Finding the pressure that gives BAs (P4_2/mnm) the wanted width of the top valence band

To find out at which pressure the width of the top valence band of BAs (P4_2/mnm) equals 3.66 eV within 0.02 eV, a series of PBEsol runs was made in the unnamed plane-wave code. Runs exist for -2, -1, 0, 0.3, 1.5, 3, 5, 7.5 and 10 GPa and for no other settings.

Starting at 0 GPa, we get 3.56 eV. That is too low, and one run doesn't show which way to go, so a second run follows at 5 GPa. It gives 3.71 eV. A straight line through the last two runs reaches the target at about 3.33 GPa. The nearest available setting is 3 GPa, which gives 3.65 eV. This is close enough to the target of 3.66 eV, and the search ends after three runs.

To keep track, the runs above are listed again in the table, in the same order in which they were made.

| pressure (GPa) | top valence band width (eV) |
|---|---|
| 0 | 3.56 |
| 5 | 3.71 |
| 3 | 3.65 |